The question is which biaxial strain in the (100) plane brings the volume per atom of GeSnO4 (I-4m2) to 11.236 Å³, within 0.040 Å³. Calculations with PET-OMAD-S+D3(BJ) in UPET answer it. Runs are possible only at -4.5, -3, -1.5 and 0 %.

Starting at 0 % yields 11.979 Å³. So far the result is too high. Since stretching a crystal usually gives it more volume, the next setting is -3 %. It gave 11.498 Å³.

Fitting a straight line to the last two points puts the target at about -4.6 %. The run at -4.5 %, the nearest option, gives 11.263 Å³. The result lies within the tolerance. No further runs are needed.